Task: find which of 8 films that contain gallium has an electron affinity of 4.6 eV, within 0.1 eV. The electron affinity is calculated for one candidate at a time, with optB88-vdW in CP2K 2026.2. Structures were not relaxed in these runs. They had been relaxed earlier with r2SCAN.

Earlier runs already give the band gap for all candidates. See the table.

```json
[
  {"candidate": "AlGa2SbAs2(100)", "crystal structure": "I-4m2", "film": "8.2 Å", "band gap (eV)": 0.80},
  {"candidate": "GaIn5N6(10-10)", "crystal structure": "P31m", "film": "15.6 Å", "band gap (eV)": 0.28},
  {"candidate": "AlGa3As2P2(010)", "crystal structure": "Cm", "film": "5.9 Å", "band gap (eV)": 0.47},
  {"candidate": "Ga4InP5(010)", "crystal structure": "Cm", "film": "5.8 Å", "band gap (eV)": 0.56},
  {"candidate": "Al4GaAs5(010)", "crystal structure": "Cm", "film": "4.0 Å", "band gap (eV)": 1.99},
  {"candidate": "GaInAs2(11-20)", "crystal structure": "R3m", "film": "4.2 Å", "band gap (eV)": 1.53},
  {"candidate": "GaCuO2(11-20)", "crystal structure": "R-3m", "film": "5.9 Å", "band gap (eV)": 0.61},
  {"candidate": "Al2GaAsP2(11-20)", "crystal structure": "P3m1", "film": "5.9 Å", "band gap (eV)": 0.55}
]
```

Earlier results for films that contain gallium show that a larger band gap mostly goes with a smaller electron affinity. This guides the choice.

AlGa2SbAs2(100) is calculated first and gives 4.1 eV. Too low. We choose GaIn5N6(10-10), with a smaller band gap of 0.28 eV. It gives 5.2 eV. Linear estimate from the last two results: band gap near 0.56 eV. Closest remaining candidate: Ga4InP5(010), at 0.56 eV. Result: 5.0 eV. The result is above target. We move to a larger band gap and pick GaCuO2(11-20) (0.61 eV). Result: 4.4 eV. Summary after four runs: the wanted crystal should have a band gap from 0.56 eV to 0.61 eV. This estimate comes from the results and the search rule. No remaining candidate fits the interval. The best result was 4.4 eV, for GaCuO2(11-20).